**Matching a wanted transverse speed of sound within crystals that contain silicon**

The goal is a crystal with a transverse speed of sound of 2.381 km/s. A deviation of up to 0.100 km/s is accepted. There are 15 crystals that contain silicon to choose from. We calculate them one by one with SevenNet-0 in SevenNet. The known mean atomic mass of the candidates is as follows.

```
candidate   structure  mean atomic mass (u)
Al4SiO8          C2/m                 20.31
Si7Ge4Pb           Cm                 57.86
Si5Sn3             R3                 62.07
CoNi3Si2       Pmc2_1                 48.53
WMoSiN           Pmm2                 80.47
YScSi2O7         C2/m                 27.46
SiGeSn2O8         I-4                 38.84
PtIrSiGe           Pm                122.00
W2MoSi5Ge          Cm                 75.19
Y2Si2O7         Fd-3m                 31.45
CaNi4Si2Pb      P-6m2                 67.28
Cu4SiGeTe6         Cm                 93.37
SiGeSn2O8          Pm                 38.84
Rb2SiF6         Fm-3m                 34.78
NbWSi4           Cmmm                 64.85
```

For crystals that contain silicon, a higher mean atomic mass mostly goes with a lower transverse speed of sound. The search uses this trend to pick candidates. CoNi3Si2 is calculated first. It gives 2.606 km/s. The value exceeds the target. A higher mean atomic mass is called for. Si7Ge4Pb has 57.86 u and gives 2.402 km/s. The crystal matches the target within the tolerance. The search ends.